The aim is to find, among 12 crystals of space group R-3, a crystal whose elastic constant C11 is 341 GPa to within 10 GPa. Candidates were calculated one after another using r2SCAN in the unnamed plane-wave code.

Values of the formation energy from earlier calculations are available for all candidates and are shown in the table.

```
candidate,formation energy (eV/atom)
Li2TaNbO6,-2.85
La2MnZnO6,-2.90
PdSnBr6,-0.63
CoPtF6,-1.85
Al3InO6,-2.81
CoPtBr6,-0.52
Li2NbVO6,-2.57
Li2NbSbO6,-2.30
MgTiO3,-3.24
CoPtCl6,-0.71
ScAlO3,-3.52
MgSnO3,-2.31
```

Among crystals of space group R-3, a higher formation energy has in earlier results mostly gone together with a lower elastic constant C11, and the search makes use of this.

1. For CoPtBr6, the first candidate, the calculated elastic constant C11 is 55 GPa.
2. As the result falls short of the target, the search moves to a lower formation energy. The next candidate, Li2NbVO6 (−2.57 eV/atom), yields 301 GPa.
3. Linear estimate from the last two results: a formation energy of about −2.90 eV/atom. The closest remaining candidate is La2MnZnO6, at −2.90 eV/atom. It gives 271 GPa.
4. Against the rule of thumb, La2MnZnO6 takes the result further from the target. This indicates that the formation energy does not account for everything, and the search is continued. The next candidate is ScAlO3, selected for its lower formation energy of −3.52 eV/atom, since the previous value was too low. Its result is 385 GPa.
5. Linear estimate from the last two points: target at a formation energy of about −3.28 eV/atom. Closest remaining candidate: MgTiO3, at −3.24 eV/atom. Result: 345 GPa.

This is the crystal that was looked for, and the search concludes after five runs.